### Screening films that contain zinc by electron affinity

Which of 10 films that contain zinc has an electron affinity of 2.6 eV, within 0.1 eV? The electron affinity is calculated for one candidate at a time, with PBEsol in VASP. Each candidate has a known band gap. These values come from earlier calculations and are listed below.

| candidate | crystal structure | film | band gap (eV) |
|---|---|---|---|
| Mg2ZnHg2Te5(010) | Cm | 9.0 Å | 1.425 |
| Zn3HgS4(11-20) | P3m1 | 3.9 Å | 2.525 |
| Zn3Hg2S5(11-20) | R3m | 3.9 Å | 2.042 |
| MgZnHg3Te5(100) | Imm2 | 9.1 Å | 0.990 |
| MgZnNF(11-20) | P-6m2 | 5.3 Å | 1.366 |
| MgZn3O4(100) | Imm2 | 5.2 Å | 1.323 |
| ZnGeP2(110) | I-42d | 7.7 Å | 0.594 |
| Na2Zn2S3(010) | P2_1/c | 3.5 Å | 2.590 |
| Zn3Cd2Te2S3(11-20) | R3m | 6.1 Å | 1.867 |
| Zn3SeS2(11-20) | P3m1 | 7.7 Å | 2.261 |

Earlier results for films that contain zinc show a trend. Those with a larger band gap mostly have a smaller electron affinity. This guides the choice. For Zn3Hg2S5(11-20), the first candidate, the calculation gives 3.8 eV. That is too high. So a crystal with a larger band gap comes next: Na2Zn2S3(010), whose band gap is 2.590 eV. It gives 2.2 eV. Draw a straight line through the last two results. It reaches the target near a band gap of 2.453 eV. The closest remaining candidate is Zn3HgS4(11-20) (2.525 eV), which gives 3.6 eV. After three runs, no match has turned up. The guiding rule, together with these results, places the wanted band gap between 2.525 eV and 2.590 eV. No candidate left to try lies inside that window. Of all the crystals computed, Na2Zn2S3(010) came nearest, with 2.2 eV.